### Screening indium-doped crystals by change in volume per atom

The change in volume per atom of 14 indium-doped crystals is not yet known. One with 3.63 %, within 0.10 %, is wanted. They are calculated one at a time with PBE in CP2K 2026.2. Earlier calculations give the distance to the site's neighbours for each candidate. They are listed below.

```
candidate  crystal structure                                                             defect  mean distance to neighbours (Å)
SiGe2C                 P-4m2                                         In-doped, cell of 32 atoms                           2.5171
SnS2                   Fd-3m                                         In-doped, cell of 24 atoms                           2.6634
SiGe3                  P-4m2                                         In-doped, cell of 32 atoms                           2.6074
SnPbTeS                  R3m                                         In-doped, cell of 28 atoms                           2.9954
SiGe5                   Imm2  In-doped, +1% biaxial strain in the (001) plane, cell of 30 atoms                           2.5908
SiGe             zinc blende                                         In-doped, cell of 54 atoms                           2.5804
Si3Ge2                  R-3m                                         In-doped, cell of 30 atoms                           2.5786
MgZnO2                P4/mmm  In-doped, +3% biaxial strain in the (001) plane, cell of 32 atoms                           2.2354
Cd2TeSe                P-4m2                                         In-doped, cell of 32 atoms                           2.8541
GeSn7                  P-43m                                         In-doped, cell of 32 atoms                           2.8687
SiGe7                   P3m1                                         In-doped, cell of 32 atoms                           2.6072
Si3Ge3N8                  Pm                                         In-doped, cell of 28 atoms                           2.0474
LuNbSi2O8              I-4m2                                         In-doped, cell of 48 atoms                           2.0131
SrAl2Si2               P-3m1                                         In-doped, cell of 30 atoms                           2.7315
```

In indium-doped crystals, distance to the site's neighbours and change in volume per atom mostly move in opposite directions, according to earlier results. So a larger distance to the site's neighbours points to a smaller change in volume per atom. This guides the choice.

First comes In-doped SiGe, with a change in volume per atom of 1.15 %.

The result lies below the target. Next is In-doped Si3Ge3N8, with a smaller distance to the site's neighbours of 2.0474 Å. It gives 3.67 %.

In-doped Si3Ge3N8 meets the target with 3.67 %. That took two runs.